# A crystal with a chosen elastic constant C11 among crystals with the Heusler structure

The task is to find which of 12 crystals with the Heusler structure has an elastic constant C11 of 68 GPa, within 6 GPa. The elastic constant C11 is calculated for one candidate at a time, with SevenNet-l3i5 in SevenNet. Earlier calculations give the mean nearest-neighbour distance of each candidate. The table lists them.

```
candidate	mean nearest-neighbour distance (Å)
Ni2CuSn	2.59
GaFe2Ru	2.57
Co2ReGe	2.54
MgNi2Sn	2.67
LiAg2As	2.82
Cu2PdSn	2.70
Ni2AgSn	2.68
Ni2ReSi	2.52
CdFe2Ru	2.67
Ni2AuSn	2.68
TaAlFe2	2.56
LiAg2Bi	3.00
```

Earlier results for crystals with the Heusler structure show a trend. Those with a larger mean nearest-neighbour distance mostly have a lower elastic constant C11. This guides the choice. The rule applies only to crystals with the Heusler structure.

The search starts with GaFe2Ru. The result is 134 GPa. The result is above the target. So a crystal with a larger mean nearest-neighbour distance comes next: Ni2AgSn, at 2.68 Å. It yields 126 GPa. This lies above the target. The search moves to a larger mean nearest-neighbour distance. The candidate is LiAg2As (2.82 Å), and it gives 64 GPa. This crystal is the one sought. The search ends.